The aim here is to find the biaxial strain in the (001) plane that gives PbS (rock salt) a band gap of 0.41 eV, within 0.01 eV. All runs use PBE, in CP2K. The available runs are limited to 0, +0.75, +1.5 and +2.25 %.

A first run is made at +0.75 %. The result is 0.45 eV. The result is too high, but one run cannot show which way to move. A second run at 0 % gives 0.41 eV. The result is close enough to the target. The search took two runs.